## Crystals of two elements screened for a given elastic constant C44

The question was which of 11 crystals of two elements would give an elastic constant C44 of 23.0 GPa, with a tolerance of 3.0 GPa. Candidates were calculated one after the other with LDA in GPAW.

The volume per atom of each candidate was already known from earlier calculations and is listed below.

```json
[
  {"candidate": "TaMo (CsCl type)", "volume per atom (Å³)": 15.938},
  {"candidate": "HfPt (CsCl type)", "volume per atom (Å³)": 17.424},
  {"candidate": "AlAs (wurtzite)", "volume per atom (Å³)": 22.378},
  {"candidate": "BN (wurtzite)", "volume per atom (Å³)": 5.752},
  {"candidate": "HfSe2 (CdI2 type)", "volume per atom (Å³)": 23.233},
  {"candidate": "WS2 (P6_3/mmc)", "volume per atom (Å³)": 17.099},
  {"candidate": "Ge3As4 (P-43m)", "volume per atom (Å³)": 22.144},
  {"candidate": "HgSe (rock salt)", "volume per atom (Å³)": 22.159},
  {"candidate": "PdGe2 (fluorite)", "volume per atom (Å³)": 17.394},
  {"candidate": "HfCu (CsCl type)", "volume per atom (Å³)": 15.793},
  {"candidate": "AgCl (zinc blende)", "volume per atom (Å³)": 24.126}
]
```

We used a trend seen in earlier results for crystals of two elements: a larger volume per atom mostly went with a lower elastic constant C44. We started with HfSe2, which gave 14.7 GPa. Since the value was too low, the next candidate had a smaller volume per atom. This was HgSe, with a volume per atom of 22.159 Å³, and it gave 21.6 GPa. This crystal met the requirement, and no further candidates were checked.